Runs with r2SCAN in the unnamed code determine the share of Ta replaced by Nb at which Ta2O5 (Cmmm) has a band gap of 2.685 eV, within 0.030 eV. Runs are possible at 0, 25, 50, 75 and 100 % only.

Starting at 50 %, the calculation gives 2.309 eV.
This is below the target. One run does not show which way to move, so a second run follows at 25 %. It gives 2.390 eV.
The value moved toward the target without reaching it. A run further on, at 0 %, gives 2.687 eV.
This meets the target of 2.685 eV within the tolerance, so no further run follows.